Minimum direct gap of SiGe (zinc blende) as a function of biaxial strain in the (110) plane

The target is a minimum direct gap of 1.277 eV ± 0.030 eV for SiGe (zinc blende). The required biaxial strain in the (110) plane is found from AM05 runs in SIESTA. Calculations are available only at -1, 0, +1 and +2 %.

Starting at 0 % gives 1.552 eV. This is too high, and one run does not show the direction, so a second run follows at +2 %. It gives 0.994 eV. Linear estimation puts the target at about +1.0 %. The nearest setting available is +1 %, giving 1.279 eV. The result lies within tolerance, so the search stops after three runs.

The complete sequence of runs is given in the following table.

\begin{tabular}{lr}
\hline
strain (\%) & minimum direct gap (eV) \\
\hline
0 & 1.552 \\
2 & 0.994 \\
1 & 1.279 \\
\hline
\end{tabular}